Using r2SCAN in VASP, we calculate the volume per atom of 12 crystals that contain lithium one after another until one reaches 15.3 Å³ within 0.5 Å³. For every candidate, the mean atomic mass is already known and appears in the following table.

| candidate | mean atomic mass (u) |
|---|---|
| Li3Fe3PdO8 (R-3m) | 28 |
| Li3Fe3NiO8 (R-3m) | 25 |
| LiIrS2 (P-3m1) | 66 |
| LiMgPdSn (P4_222) | 64 |
| Li2AlInSe4 (I-4) | 59 |
| LiN3 (C2/m) | 12 |
| LiAg2Sn (Heusler) | 85 |
| Li2BrCl (P4/mmm) | 32 |
| Li2CdSnS4 (I-42m) | 47 |
| LiZnGa2 (P2/m) | 53 |
| Li2PtC2 (P-3m1) | 47 |
| Li4HN (I4_1/a) | 7 |

Earlier results for crystals that contain lithium show that those with a higher mean atomic mass mostly have a larger volume per atom, and this trend guides the choice among the candidates.

A first calculation for Li2PtC2 gives 13.3 Å³. This is too low, so we turn to a crystal with a higher mean atomic mass: Li2AlInSe4, with 59 u, gives 24.7 Å³. The value exceeds the target, and we choose LiZnGa2, whose mean atomic mass is lower at 53 u. It gives 15.5 Å³. This crystal meets the requirement, and no further candidates need checking.